## Share of Tc replaced by Co needed for a given volume per atom in Tc (fcc)

We search for the share of Tc replaced by Co that brings the volume per atom of Tc (fcc) to 12.529 Å³. The tolerance is 0.200 Å³. All runs use MACE-MPA-0 in MACE 0.3.16. We can run at 0, 25, 50, 75 and 100 %. No other settings are possible.

A run at 75 % comes first. It gives 11.555 Å³. This lies below the target. A second run at 25 % should show which way to go. It yields 13.498 Å³. A straight line through the two latest points suggests 50 %. Running at 50 %, as close as the settings allow, gives 12.494 Å³. This falls within the tolerance of the target value, 12.529 Å³. The search ends after three runs.

All runs described above are listed here in order.

```
share replaced (%)  volume per atom (Å³)
75                                11.555
25                                13.498
50                                12.494
```